# Matching a wanted formation energy among crystals that contain titanium

This section looks for one among 10 crystals that contain titanium with a formation energy of -0.54 eV/atom, within 0.10 eV/atom. Candidates are calculated one at a time with PBEsol in CP2K.

The following table collects known values. It lists the mean nearest-neighbour distance of each candidate, as found in earlier calculations.

| candidate | mean nearest-neighbour distance (Å) |
|---|---|
| TiMoCN (R3m) | 2.11 |
| TiGe2SnO6 (Fm-3m) | 2.11 |
| Sc2Ti2O7 (C2/m) | 1.87 |
| TiSiO4 (Pmn2_1) | 1.83 |
| TiPtSi (half-Heusler) | 2.53 |
| PbTiO3 (cubic perovskite) | 2.13 |
| TiTaCu2 (Pmmm) | 2.68 |
| TiTaGe2 (Pmmm) | 2.77 |
| TiNiGe2 (Pmn2_1) | 2.47 |
| Ca2TiRuO6 (I4/m) | 2.04 |

Earlier work on crystals that contain titanium gives a rule. A larger mean nearest-neighbour distance mostly means a higher formation energy. The search follows this rule.

First, Sc2Ti2O7 is calculated. The result is -3.37 eV/atom. Since this is too low, TiTaCu2 is chosen next. Its mean nearest-neighbour distance, 2.68 Å, is larger. It gives 0.01 eV/atom. By a linear estimate, the target needs a mean nearest-neighbour distance of about 2.55 Å. Among the remaining crystals, TiPtSi is closest (2.53 Å). It gives -1.01 eV/atom. The wanted mean nearest-neighbour distance lies between 2.53 Å and 2.68 Å, judging by the results and the rule that guided the search. No untried candidate falls in this range. The search therefore ends here, after three runs. The closest value was -1.01 eV/atom, for TiPtSi.